At which pressure does the band gap of GaAlAs2 (P3m1) reach 0.811 eV, within 0.010 eV? This is answered by calculations with PBE in VASP. The setting can take only the values 0, 0.5, 1, 1.5 and 2 GPa, and each run uses one of these.

We begin at 0 GPa, which yields 0.757 eV. Since the first run sat at the end of the available range and fell short of the target, the remaining candidates all lie on one side. 0.5 GPa is taken next and yields 0.808 eV. The target is reached within the tolerance after two runs, and the search ends here.